Using GPAW with HSE06@PBE, we search for the pressure at which the band gap of AlGaIn2O6 (R3) equals 4.06 eV within 0.02 eV. Each crystal structure was first relaxed with PBEsol, and the calculations were then performed on the relaxed structures. Calculations are possible at 0, 3, 6, 9 and 12 GPa, but not at any setting in between.

We start at 3 GPa, which gives 3.87 eV. This is too low. With only one run it is not clear which way to go, so a second run is made at 0 GPa. It gives 3.76 eV. From a straight line through the two most recent points, the target lies near 8.2 GPa. At 9 GPa, the nearest available setting, the result is 4.06 eV. That is within the tolerance, so the search finishes after three runs.

The table below lists every run described above, in the order in which they were carried out.

```
pressure (GPa),band gap (eV)
3,3.87
0,3.76
9,4.06
```